# A crystal with a target volume per atom among crystals that contain strontium

Which of 15 crystals that contain strontium has a volume per atom of 22.9 Å³, within 0.8 Å³? I worked through them one at a time with PET-MAD-S 1.6 calculations in UPET.

These are the candidates and their mean atomic mass, which I already had.

| candidate | structure | mean atomic mass (u) |
|---|---|---|
| BaSrSi12 | Amm2 | 40 |
| Sr2ZrTiO6 | Fm-3m | 41 |
| SrZrZn6Ge3 | P-6 | 72 |
| SrSbBr | Fdd2 | 96 |
| SrMg2P2 | P-3m1 | 40 |
| SrAl2Ge2 | P-3m1 | 57 |
| SrClF | P4/nmm | 47 |
| Ba2SrSeO6 | Fm-3m | 54 |
| Sr2ZnBi2 | Ibam | 132 |
| SrNi2As2 | I4/mmm | 71 |
| SrHfP6 | Cm | 56 |
| NaSr2AsI2 | P-6m2 | 88 |
| Sr4ScNbSe8 | C2/m | 80 |
| Sr2AuP | Cmcm | 101 |
| SrZrPt2Bi2 | R3m | 164 |

In earlier results for crystals that contain strontium, the ones with a higher mean atomic mass mostly had a larger volume per atom, which is what I used here. I began with Sr2ZrTiO6. Its volume per atom comes out at 13.0 Å³. To bring the value up, NaSr2AsI2 is chosen for its higher mean atomic mass (88 u). Result: 35.5 Å³. A straight line through the last two results puts the target at a mean atomic mass of about 62 u. Of the candidates left, SrAl2Ge2 comes nearest with 57 u, and it gives 23.2 Å³. So this crystal is the answer, after three runs.